Target: density = 4.9 g/cm³ ± 0.1 g/cm³. Candidates: 12 crystals that contain tellurium. Method: PBE+D3(BJ) in CP2K, one candidate per run. The mean atomic mass of each candidate is already known and is listed below.

```
candidate     structure  mean atomic mass (u)
InTe                R3m                   121
Zn5TeSe2S2        I-4m2                    68
Zn2TeSe          Pmn2_1                    84
Bi4Te3S3            R3m                   131
Bi2Te2S            R-3m                   141
BiSb3Te6           C2/m                   134
SrTe          rock salt                   108
MgZn5Te3Se3        P3m1                    81
Cu6TeSe3S2         P3m1                    67
CdHgTeSe           Pmm2                   130
Na4MgTe2BrCl       I4mm                    54
Zn3CdTe2Se2        Cmm2                    90
```

Among crystals that contain tellurium, a higher mean atomic mass has in earlier results mostly gone with a higher density. The choice of candidates follows this rule. The first candidate is InTe, with a density of 5.7 g/cm³. The value is above the target, which calls for a lower mean atomic mass. SrTe, at 108 u, gives 4.9 g/cm³. The tolerance is met, and this crystal is the one looked for. The search took two runs.